The question here is at which biaxial strain in the (0001) plane the mean nearest-neighbour distance of InAg (P3m1) reaches 2.9539 Å, within 0.0007 Å, and we answer it with MACE-MPA-0 calculations in MACE. What we have to work with is a fixed set of settings, namely 0, +0.8, +1.6 and +2.4 %.

Beginning at +0.8 %, the result is 2.9626 Å. Too high, but one run alone doesn't show the direction, so we try 0 % next and get 2.9679 Å.

The linear estimate from the last two runs is about +2.11 %. We take +2.4 %, as close as we can get, which gives 2.9537 Å. This lands close enough to 2.9539 Å, so we are done after three runs.

The following table lists each of these runs, from the first one to the last.

| strain (%) | mean nearest-neighbour distance (Å) |
|---|---|
| 0.8 | 2.9626 |
| 0 | 2.9679 |
| 2.4 | 2.9537 |